At what biaxial strain in the (001) plane does GeO2 (rutile) arrive at a minimum optical phonon frequency of 140.42 cm⁻¹, give or take 0.50 cm⁻¹? The search below answers this with PBE calculations in Quantum ESPRESSO. Runs are available at -3, -2, -1 and 0 % and at no other settings.

At 0 %, the opening run comes out at 151.20 cm⁻¹. The search began at the edge of the range, where the result turned out too high. That narrowed the options to settings on one side only, and the following run, with -2 %, gives 143.89 cm⁻¹. Fitting a straight line to the last two points puts the target near -2.9 %. At -3 %, the nearest setting available, the result is 140.30 cm⁻¹. This is within the tolerance of the target value, so no further runs are needed.